Searching films with (100) faces for a chosen ionisation energy

The question here is which of 13 films with (100) faces has an ionisation energy of 6.01 eV, within 0.10 eV. The ionisation energy is calculated one candidate at a time with optB88-vdW in CP2K. Before these calculations, the crystal structures were relaxed with PBEsol, which is another method. The following table shows the band gap of the candidates, which is known from earlier calculations.

| candidate | crystal structure | film | band gap (eV) |
|---|---|---|---|
| Ga3SbAs2(100) | Imm2 | 4.1 Å | 1.26 |
| HfO2(100) | – | 8 Å, O at the surface | 4.13 |
| In5SbP4(100) | I-4m2 | 8.5 Å | 0.69 |
| Hf3Se2O4(100) | – | 8 Å, Se at the surface | 0.86 |
| ZrTiO4(100) | Pmn2_1 | 3.9 Å | 4.24 |
| CsScF4(100) | I-4m2 | 8.1 Å | 6.30 |
| Hf3S2O4(100) | – | 8 Å, S at the surface | 1.61 |
| Si2Ge(100) | C2/m | 5.8 Å, H-capped | 1.65 |
| Al2InP3(100) | I-4m2 | 4.0 Å | 1.96 |
| Zn5TeSe2S2(100) | Imm2 | 4.0 Å | 1.77 |
| Li2SnO3(100) | Cmc2_1 | 15.1 Å | 2.48 |
| ZnCd4Se3S2(100) | Imm2 | 4.2 Å | 2.16 |
| Sr2ZnAsP(100) | Cmc2_1 | 4.2 Å | 0.25 |

Earlier results for films with (100) faces show that those with a larger band gap mostly also have a higher ionisation energy. This was used to guide the choice of candidates.

1. Starting with CsScF4(100), the ionisation energy comes out as 8.28 eV.
2. The value is too high. The next choice is therefore ZrTiO4(100), which has a smaller band gap of 4.24 eV, and its result is 7.79 eV.
3. Since the result is above the target, a crystal with a smaller band gap is chosen next. This is ZnCd4Se3S2(100), whose band gap is 2.16 eV, and it gives 5.93 eV.

This is within the tolerance of the target, so this crystal is the one that was looked for.